This part of the data set asks which of 8 crystals that contain tantalum has a density of states near the Fermi level of 1.1 states/eV per atom, within 0.1 states/eV per atom. The density of states near the Fermi level is calculated for one candidate at a time with LDA in GPAW 26.7.0. Structural relaxation was done beforehand with r2SCAN+rVV10, and the values here were calculated on those structures.

The search uses the mean atomic mass of each candidate, already known and given in this table.

```
candidate   structure  mean atomic mass (u)
TaMoTeS3         P3m1                    83
TaSiC2           Pmm2                    58
TaSi2C3          P3m1                    46
Ti2TaSe6         C2/m                    83
TaWTeS3          P3m1                    98
TaNbTe3S         P3m1                   115
TaReTeS3         P3m1                    98
TaSi3Ge2C2       P3m1                    54
```

The choice of candidates is guided by earlier results for crystals that contain tantalum. In these, a higher mean atomic mass has mostly come with a higher density of states near the Fermi level.

1. First, TaSi2C3 is calculated. Its density of states near the Fermi level is 0.5 states/eV per atom.
2. To bring the result up, the search picks a crystal with a higher mean atomic mass: TaReTeS3 (98 u). It gives 0.7 states/eV per atom.
3. The last result is too low, so a crystal with a higher mean atomic mass is next: TaNbTe3S, whose mean atomic mass is 115 u. It gives 1.1 states/eV per atom.

It matches the target of 1.1 states/eV per atom, so the search ends here.